For Ca3SiO (Imma), the share of Si replaced by Ge is sought at which the lattice parameter c comes to 6.6365 Å, within 0.0010 Å. Each run is a calculation with PBEsol in VASP. The set of settings at which calculations were possible is limited to 0, 25, 50, 75 and 100 %.

The starting point is 0 %, for which the calculation returns 6.6146 Å. A value that is too low at an extreme setting leaves only one direction open. Accordingly, 50 % was examined next, and it gave 6.6280 Å.

On a linear estimate from the last two points, the target should be reached at roughly 82 %. At 75 %, the nearest setting available, the calculation gives 6.6331 Å. A linear estimate from the last two runs places the target near 92 %. The closest setting that can be used is 100 %, and there the value is 6.6368 Å. This lies within the tolerance around the target of 6.6365 Å, and the search ends after four runs.